**Selecting from crystals of three elements a crystal of given transverse speed of sound**

We seek, among 11 crystals of three elements, a crystal with a transverse speed of sound of 4.08 km/s to within 0.10 km/s. Each candidate is calculated in turn with MACE-MPA-0, using MACE. The candidates are listed below together with their mean atomic mass, which is known already.

```
candidate,mean atomic mass (u)
ZrV3N4 (Pm-3m),38
GdGaGe (P-6m2),100
GaRu3Ge2 (P6/mmm),86
TiMnN (I-4m2),39
GeSn2Pb3 (Imm2),155
WMo2Si6 (C222),60
Fe2CoNi (I4/mmm),57
TaNbC2 (C2/m),74
MgGeO3 (R32),29
InAuSb2 (P-4m2),139
Zr2ZnPt (P4mm),111
```

Earlier results for crystals of three elements show that those with a higher mean atomic mass mostly have a lower transverse speed of sound. This guides the choice among the candidates.

For the first candidate, GaRu3Ge2, the transverse speed of sound is found to be 2.40 km/s. The value is below the target, and the next candidate is therefore ZrV3N4, whose mean atomic mass of 38 u is lower. Its result is 3.76 km/s. Being too low, this points towards a lower mean atomic mass. The candidate MgGeO3, with a mean atomic mass of 29 u, gives 4.39 km/s. The search ends after three runs without a crystal that meets the requirement. Both the values obtained and the guiding rule indicate that a mean atomic mass between 29 u and 38 u would be needed, yet no untried candidate has a mean atomic mass in that range. Of the crystals examined, MgGeO3 came nearest, with 4.39 km/s.